Using EV93 in VASP, we calculate the electronic permittivity of 16 crystals that contain oxygen one at a time until one lies within 0.10 of 6.07. Before the calculations, each structure was relaxed using r2SCAN.

Previous calculations provide the minimum direct gap of each candidate. The table lists them.

```
candidate,minimum direct gap (eV)
La2ZnSiO6 (R-3),4.324
Ca3Ta2O8 (R-3m),4.864
ZnSnO3 (R3c),1.726
La2MgSiO6 (R-3),4.300
LiLaO2 (P6_3/mmc),3.979
AlAgO2 (P3m1),2.097
Sr3Ta2O8 (R-3m),4.994
CuAgBi2O4 (P-6m2),1.558
LiTaO3 (R3c),4.140
LaAgO2 (P6_3/mmc),3.357
CaLa2SiO6 (R-3),4.085
La2CdSiO6 (R-3),4.300
Al2CuAgO4 (P-6m2),2.021
Ti2SiGeO8 (I-4m2),2.807
Ba3Ta2O8 (R-3m),5.359
Sc2CuAgO4 (P-6m2),2.419
```

For crystals that contain oxygen, earlier results link a larger minimum direct gap to a lower electronic permittivity in most cases. The choice of candidates follows this rule.

We start with La2ZnSiO6 and obtain an electronic permittivity of 4.83. Since the value is below the target, the next choice is Sc2CuAgO4, whose minimum direct gap is smaller at 2.419 eV. The result is 5.64. The value is too low. ZnSnO3, with a smaller minimum direct gap of 1.726 eV, comes next and gives 4.41. Against expectation, ZnSnO3 moved the result away from the target. The minimum direct gap alone does not decide, and the search continues. We need a higher value and therefore a smaller minimum direct gap. The next candidate, CuAgBi2O4 (1.558 eV), yields 6.10. The result matches the target of 6.07, so this is the crystal sought. The search ends after four runs.